### Searching crystals that contain germanium for a chosen mean nearest-neighbour distance

In this example, the question is which of 11 crystals that contain germanium has a mean nearest-neighbour distance of 2.5881 Å, within 0.0400 Å. We calculate the mean nearest-neighbour distance for one candidate at a time, using optB88-vdW in SIESTA.

To guide the choice, the table below gives the known mean atomic mass for every candidate.

```
candidate,structure,mean atomic mass (u)
Hf3GeO8,Cm,61
Ni2GeP,P-6m2,55
GeSiC2,P-6m2,31
Ge2Sb4Te5Se3,R3m,108
MgHg3Ge2Se8,C2,100
NaAlGe,P4/nmm,41
Al2GeSe,I-42d,51
Sc2Ge2Te5,P-3m1,97
Ge2Bi4Te5Se3,R3m,133
ZnGe2SnO5,P3m1,45
MgHgGeSe4,I-4,88
```

Earlier results for crystals that contain germanium show that those with a higher mean atomic mass mostly have a larger mean nearest-neighbour distance. We can use this to guide the choice.

As a first try, Ge2Bi4Te5Se3 gives 3.0098 Å. Because the result is too high, we choose MgHg3Ge2Se8, whose mean atomic mass of 100 u is lower. Its result is 2.5263 Å. Using a straight line through the two latest results, the estimate is a mean atomic mass of about 104 u. Of the candidates left, Ge2Sb4Te5Se3 (108 u) is closest, and its result is 2.9794 Å. After three runs, it is time to take stock. The rule behind the search, together with the results we have, places the wanted mean atomic mass between 100 u and 108 u. No candidate that is still untried lies in that range. Of everything computed, MgHg3Ge2Se8 came nearest, at 2.5263 Å.